We determine, with PBEsol in CP2K 2026.2, the pressure at which ScB2 (P6/mmm) attains a density of 3.747 g/cm³ to within 0.005 g/cm³. Calculations are available only at 0, 1.5, 3 and 6 GPa.

We begin at 3 GPa and obtain 3.801 g/cm³. The current value is too high, and pressure raises the density. The search therefore moves to 0 GPa, with 3.745 g/cm³.

With this result within tolerance, the search for 3.747 g/cm³ ends. By interpolation, the value 3.747 g/cm³ itself corresponds to about 0.11 GPa.